## Tuning the static permittivity of CaClF (P4/nmm) by pressure

The question is at which pressure the static permittivity of CaClF (P4/nmm) reaches 8.7, within 0.2. I answer it with PBEsol calculations in Quantum ESPRESSO 7.5. I can run the calculation at 0, 2.5, 5 and 10 GPa and at no other setting.

Starting point: 10 GPa, with a result of 7.7. I began at one end of the available settings. The value was too low, so the only settings left to try were on one side, and I continued with 2.5 GPa. It gave 9.5.

A straight line through the last two runs reaches the target at about 5.8 GPa. The nearest available setting is 5 GPa, which gives 8.7. That meets the target within tolerance. I ended the search after three runs.